Using r2SCAN in the unnamed code, we calculate the gap between filled and empty levels of 13 selenium-doped crystals one at a time until one reaches 2.37 eV, within 0.10 eV. We already know the change in volume per atom of each candidate from previous calculations. The values are as follows.

```
candidate,crystal structure,defect,change in volume (%)
Al5GaAs6,Pmm2,"Se-doped, cell of 48 atoms",0.100
Ba3ZnN2O,P4/mmm,"Se-doped, cell of 28 atoms",4.665
Ti4Bi2O11,C2/m,"Se-doped, cell of 34 atoms",7.507
CdAg2SiS4,Pmn2_1,"Se-doped, cell of 32 atoms",0.898
Si3N4,P31c,"Se-doped, cell of 28 atoms",3.369
NbAlO4,C2/m,"Se-doped, cell of 48 atoms",3.074
TiAl2O5,Cmcm,"Se-doped, cell of 48 atoms",5.449
Al4SbAsP2,Pm,"Se-doped, cell of 32 atoms",0.105
MgO,rock salt,"Se-doped, cell of 54 atoms",2.736
AgGaS2,I-42d,"Se-doped, cell of 32 atoms",0.890
In6As5P,P3m1,"Se-doped, cell of 48 atoms",0.925
SrRu2O6,P-31m,"Se-doped, cell of 27 atoms",3.306
CaSiO3,cubic perovskite,"Se-doped, cell of 40 atoms",6.393
```

Among selenium-doped crystals, a larger change in volume per atom mostly goes with a larger gap between filled and empty levels, according to earlier results. This guides our next pick. For Se-doped Al5GaAs6, our first candidate, the gap between filled and empty levels is 0.00 eV. The result falls short, so we pick Se-doped Ba3ZnN2O, whose change in volume per atom is larger at 4.665 %. We obtain 0.00 eV. The value is too low. Next comes Se-doped Ti4Bi2O11, whose change in volume per atom of 7.507 % is larger, and it gives 2.40 eV. So this is the crystal we want. The search takes three runs in total.